Calculations with LDA in CP2K are used to find the share of P replaced by Si that gives B6AsP5 (Cm) a lattice parameter a of 10.7260 Å, with a tolerance of 0.0050 Å. Runs are available at 0, 6.67, 10 and 20 % and at no intermediate or further settings.

A first run at 0 % results in 10.6215 Å. With the first run at the edge of the range giving too low a value, the search could only move in one direction. 10 % was therefore used next and gave 10.6605 Å. Continuing in the same direction to 20 % gives 10.7292 Å, as the previous step was too short. Since this is close enough to 10.7260 Å, the search is complete.